Using VASP 6.6.1 with r2SCAN, we calculate the maximum zone-centre phonon frequency without LO shift of 11 crystals of space group P4/mmm, one at a time, looking for a value of 287.76 cm⁻¹ within 20.00 cm⁻¹. The table below lists the mean nearest-neighbour distance of every candidate, taken from earlier calculations.

| candidate | mean nearest-neighbour distance (Å) |
|---|---|
| Al3Rh | 2.640 |
| ZrHfC2 | 2.337 |
| TaAl | 2.818 |
| FeSi2 | 2.338 |
| HfNbC2 | 2.278 |
| CoNiSi4 | 2.300 |
| TaNbC2 | 2.237 |
| ScH2F | 1.957 |
| IrRu | 2.697 |
| NiAu2Sn | 2.834 |
| CsMg4As2P | 2.779 |

Earlier results for crystals of space group P4/mmm show that those with a larger mean nearest-neighbour distance mostly have a lower maximum zone-centre phonon frequency without LO shift, and we use this to guide the choice. For TaNbC2, the first candidate, the calculated maximum zone-centre phonon frequency without LO shift is 594.47 cm⁻¹. Since the value is too high, we try FeSi2, whose mean nearest-neighbour distance is larger at 2.338 Å. The result is 561.50 cm⁻¹. The value lies above the target, and the next choice is therefore IrRu, with a larger mean nearest-neighbour distance of 2.697 Å. Its result is 174.42 cm⁻¹. The last two results, joined by a straight line, point to a mean nearest-neighbour distance near 2.592 Å. We therefore try Al3Rh (2.640 Å), the nearest remaining candidate, and obtain 322.17 cm⁻¹. Over four runs, no crystal matched. Taking the results and the search rule together, the mean nearest-neighbour distance of the crystal sought ought to lie between 2.640 Å and 2.697 Å. No candidate left untried has a value in that range, so the search ends here. The best result was 322.17 cm⁻¹, for Al3Rh.